## Searching films that contain molybdenum for a wanted surface energy

Using GPAW 26.7.0 with LDA, candidates from 12 films that contain molybdenum are calculated one by one until the surface energy matches 1.228 J/m² within 0.090 J/m².

From earlier calculations, the mean nearest-neighbour distance is already known for each candidate:

| candidate | crystal structure | film | mean nearest-neighbour distance (Å) |
|---|---|---|---|
| TiMoSi4(110) | F222 | 6.0 Å | 2.4292 |
| TiMo(100) | Cmmm | 10.9 Å | 2.5625 |
| MoSiGe(100) | Pmn2_1 | 10.1 Å | 2.4949 |
| WMo2(010) | Cmmm | 6.6 Å | 2.6333 |
| NbMoAs2(100) | Imm2 | 5.0 Å | 2.4829 |
| Nb2W3Mo2(100) | C2/m | 9.9 Å | 2.6535 |
| WMo(100) | Cmmm | 6.3 Å | 2.5707 |
| MoP(10-10) | NiAs type | 8.3 Å | 2.3598 |
| WMoSi4(100) | C2/m | 11.7 Å | 2.5322 |
| WMoC2S2(010) | Cm | 5.6 Å | 1.8911 |
| MoO2(001) | P4_2/mnm | 6.7 Å | 1.8940 |
| Nb2W2Mo(100) | C2/m | 12.9 Å | 2.6199 |

The choice is guided by earlier results for films that contain molybdenum, where a higher surface energy is mostly found together with a larger mean nearest-neighbour distance. First, WMo(100) is calculated, giving 4.075 J/m². That is too high, so the next candidate should have a smaller mean nearest-neighbour distance: MoO2(001), with 1.8940 Å. It gives 1.907 J/m². Since the result is too high, we pick a crystal with a smaller mean nearest-neighbour distance, namely WMoC2S2(010) (1.8911 Å), and get 0.114 J/m². The search ends here with no crystal found. The results and the guiding rule indicate that reaching the target of 1.228 J/m² would need a mean nearest-neighbour distance between 1.8911 Å and 1.8940 Å. None of the remaining candidates has a mean nearest-neighbour distance in that interval. Closest was MoO2(001), at 1.907 J/m².